I search 9 crystals that contain zirconium for a minimum direct gap of 6.127 eV, allowing 0.200 eV. One candidate at a time, I compute the minimum direct gap with HSE06@PBE in GPAW 26.7.0. All structures were first relaxed with PBEsol, and I used them as they were. For every candidate the mean atomic mass is known beforehand:

```
candidate           mean atomic mass (u)
Zr3Si3N8 (P-6)                     33.57
Zr3HfS8 (I-42m)                    59.05
ZrSi2GeO8 (C2)                     29.00
ZrHfN2F2 (P-4m2)                   55.95
Zr3HfS8 (Amm2)                     59.05
ZrHfGe2O6 (P4/mmm)                 51.10
Mg2ZrPbO6 (Fm-3m)                  44.30
BaSrZrSnO6 (Pmmm)                  53.09
ZrP2S6 (Fdd2)                      38.39
```

I choose using a trend from earlier results for crystals that contain zirconium: where the mean atomic mass is higher, the minimum direct gap is mostly smaller. For Zr3HfS8 (I-42m), my first candidate, I obtain 2.026 eV. The result is below the target. Next I try Zr3Si3N8, whose mean atomic mass is lower (33.57 u), and obtain 3.295 eV. The value is too low, so the next candidate is ZrSi2GeO8, with a lower mean atomic mass of 29.00 u. It yields 6.466 eV. Answer: no match found. Going by the results so far and the rule I followed, the mean atomic mass of the wanted crystal should lie between 29.00 u and 33.57 u. No untried candidate falls in this interval. The nearest value came from ZrSi2GeO8, with 6.466 eV.